## ScInCu2 (Heusler): finding the thickness of a film with (110) faces that gives a chosen density of states near the Fermi level

We seek the thickness of a film with (110) faces at which the density of states near the Fermi level of ScInCu2 (Heusler) comes to 0.628 states/eV per atom, within 0.006 states/eV per atom. Each run is a calculation with PBEsol in Quantum ESPRESSO 7.5. The settings open to calculation are 4.5, 6.7, 8.9 and 11.2 Å.

The search starts at 11.2 Å, where the value is 0.536 states/eV per atom. The opening run sat at one end of the range of settings. Its value is too low. This leaves only the settings on one side. The search continues with 6.7 Å, which yields 0.632 states/eV per atom. This value is close enough to the target of 0.628 states/eV per atom. No further run is needed.